## Adjustment of share of N replaced by O to reach the required lattice parameter a of ScAl3N4 (Pm-3m)

For ScAl3N4 (Pm-3m), the share of N replaced by O was sought at which the lattice parameter a equalled 4.2193 Å to within 0.0020 Å. All runs used PBE in VASP 6.6.1. No runs could be made outside the settings 0, 6.25, 12.5 and 25 %.

The first run, at 25 %, gave 4.2816 Å. Since the first run was already at the limit of the range and gave too high a value, the remaining settings all lay in one direction. 12.5 % was selected next. Result: 4.2370 Å. A straight line through the last two runs reached the target at about 7.5 %. The nearest available setting was 6.25 %, which gave 4.2230 Å.

The last step went the right way but not far enough, so the next run was at 0 %. It gave 4.2185 Å. This satisfied the target value, 4.2193 Å, within the tolerance. The search was stopped after four runs. Interpolated between the runs, exactly 4.2193 Å would have been reached at about 1.11 %.